At which biaxial strain in the (11-20) plane does GaCuO2 (P6_3/mmc) reach a mean nearest-neighbour distance of 1.8534 Å, within 0.0010 Å? We answer this with LDA calculations in VASP. Runs can only be done at -1, -0.5, 0, +0.5 and +1 %.

A first run at 0 % returns 1.8617 Å. The value so far is too high. Since stretching a crystal usually moves its atoms apart, the next run uses −1 %, which gives 1.8454 Å. Linearly, the last two runs point to about −0.51 %. Running at −0.5 %, the nearest available, yields 1.8534 Å. Since this falls within the tolerance, no further run is needed.